### Exercise: adjusting the biaxial strain in the (100) plane to set the band gap of In3AsP2 (I-4m2)

We look for the biaxial strain in the (100) plane that brings the band gap of In3AsP2 (I-4m2) to 0.80 eV, with a tolerance of 0.01 eV, using HSE06 calculations in VASP. The crystal structures had been relaxed with r2SCAN before these calculations were carried out. The runs are restricted to -1.6, -0.8, 0, +0.8 and +1.6 %, and no other settings can be used.

The first calculation is made at 0 % and gives 1.02 eV. That value is too high, but a single run does not show in which direction to move. A second run at -0.8 % gives 1.06 eV. This was the wrong direction. A run at +1.6 %, on the other side, yields 0.80 eV. This is within the tolerance, so the search stops here.

Below is a summary of all the runs, kept in the order in which they were made.

```
strain (%)  band gap (eV)
0                    1.02
-0.8                 1.06
1.6                  0.80
```